We search for the pressure that sets the mean nearest-neighbour distance of ZnO (wurtzite) to 1.973 Å within 0.002 Å. Each run uses PBEsol in VASP 6.6.1. Calculations are available only at 0, 4, 8 and 12 GPa.

We begin with 4 GPa, which gives 1.956 Å.

The current result is too low. It is known that pressure usually brings the atoms closer together. This points to 0 GPa, which yields 1.973 Å.

The search is complete after two runs, as this result lies within the tolerance.